### Tuning the minimum direct gap of HfSnO4 (P4/mmm) by pressure

The question addressed here is at which pressure the minimum direct gap of HfSnO4 (P4/mmm) comes to 1.643 eV within 0.007 eV. Calculations with r2SCAN in GPAW provide the answer. Calculations are available only at the settings 0, 4, 8 and 12 GPa.

Starting at 0 GPa, the calculation returns 1.565 eV. The value from the first run, made at the end of the available range, is too low. The search accordingly moves to the settings that remain on one side, beginning with 8 GPa, which gives 1.672 eV. Following a straight line through the two latest results leads to about 5.8 GPa. The nearest setting, 4 GPa, produces 1.644 eV. This satisfies the tolerance, which concludes the search.